At which pressure does the minimum direct gap of La2ScAl3O9 (Cmmm) come to 2.423 eV, within 0.006 eV? This is answered with calculations using PBE in Quantum ESPRESSO. The choice is limited to 0, 2, 4 and 8 GPa, because runs were possible only at these settings.

The first run, at 2 GPa, gives 2.456 eV. This is too high, and one run does not show which way to go, so a second run is made at 8 GPa. It gives 2.550 eV. A linear estimate from the last two runs puts the target at about -0.1 GPa, so the next run is at 0 GPa, the nearest setting available. It gives 2.426 eV. This is within the tolerance, so the search ended after three runs.